Which pressure gives GeSb2Te2Se2 (R-3m) the wanted volume per atom

Question: which pressure brings the volume per atom of GeSb2Te2Se2 (R-3m) to 26.2 Å³, within 0.1 Å³? Method: MACE-MPA-0 in MACE. No setting other than 0, 1, 2, 3 and 4 GPa is open for a run.

At 4 GPa, the first result is 25.3 Å³. The value so far is too low. It is known that pressure lowers the volume per atom. The next setting is therefore 2 GPa. It gives 26.2 Å³. The result meets the target within the tolerance. No further runs are needed.